For Nb3Ga2W3 (R32), we seek the biaxial strain in the (11-20) plane giving a density of 12.562 g/cm³, with a tolerance of 0.010 g/cm³, from PBEsol calculations carried out in CP2K. Calculations are available only at 0, +0.5, +1 and +1.5 %.

We begin at 0 %, which gives 12.616 g/cm³. The value so far is too high. Since stretching a crystal usually lowers its density, the next run used +0.5 %, which gave 12.555 g/cm³. The run at +0.5 % gives 12.555 g/cm³, which meets the target of 12.562 g/cm³. The search took two runs.